Problem: at which thickness of a film with (11-20) faces does the density of states near the Fermi level of TaP (WC type) reach 0.526 states/eV per atom, within 0.009 states/eV per atom? Calculations with RPBE in GPAW answer this. The crystal structures had been relaxed with PBEsol beforehand. The set of settings for which results can be obtained is limited to 6.6, 9.9, 13.1 and 16.4 Å.

First run: 13.1 Å, result 0.406 states/eV per atom. Too low. To find the direction, a second run follows at 6.6 Å, with the result 0.532 states/eV per atom. The result lies within the tolerance, and the search stops here, after two runs.